## Setting the minimum direct gap of Si2GeSn (R3m) by thickness of a hydrogen-capped film with (11-20) faces

The aim is the thickness of a hydrogen-capped film with (11-20) faces at which the minimum direct gap of Si2GeSn (R3m) comes to 2.06 eV, within 0.05 eV. The runs use PBE in the unnamed plane-wave code. The accessible settings are limited to 4.1, 6.2, 8.3 and 10.3 Å.

The first run, at 10.3 Å, gives 1.10 eV. Since the first run sat at the edge of the available settings and fell short of the target, the search can move in one direction only. 8.3 Å comes next and yields 1.24 eV. The step helped but did not reach the target. A run further on, at 6.2 Å, yields 1.51 eV. The direction was right, the step too small. At 4.1 Å, further along, the value is 2.05 eV. Result: 4.1 Å, giving 2.05 eV, which meets the target after four runs.